Search among crystals of space group C2 for a given effective electron mass

Among 10 crystals of space group C2, one is sought whose effective electron mass lies within 0.02 mₑ of 0.35 mₑ. Each candidate is calculated in turn with GLLB-SC in GPAW. Geometries were taken from a prior relaxation with PBEsol.

For each candidate, the band gap is already available from previous calculations, as follows.

| candidate | band gap (eV) |
|---|---|
| BiSbTe3 | 0.346 |
| ZnHgSnSe2S2 | 1.836 |
| Sc2Cu2SeS3 | 2.655 |
| GeSeS | 2.941 |
| BiSbS3 | 1.685 |
| Zn2BeHgTe4 | 1.673 |
| CdHgSnSe2S2 | 1.779 |
| BiSbSe3 | 1.001 |
| Zn2Sn2AsP3 | 1.285 |
| HfSnSe2S2 | 2.088 |

Earlier results for crystals of space group C2 show that those with a larger band gap mostly have a larger effective electron mass. This guides the choice of candidates.

The search starts with Sc2Cu2SeS3, which gives 1.00 mₑ. Above target. Next: BiSbSe3, smaller band gap (1.001 eV). Result: 0.25 mₑ. Joining the two latest results by a straight line places the target near a band gap of 1.222 eV. Zn2Sn2AsP3, with 1.285 eV, is the nearest remaining candidate and yields 0.08 mₑ. Zn2Sn2AsP3 does not follow the working rule: its result lies further from the target. The band gap cannot be the whole story, so the search proceeds. Since the value lies below the target, HfSnSe2S2 is chosen for its larger band gap of 2.088 eV. Its result is 0.59 mₑ. Estimate (straight line through the last two results): band gap about 1.710 eV. Nearest remaining: BiSbS3 (1.685 eV). Result: 0.36 mₑ. That identifies the crystal in question, and the search stops here.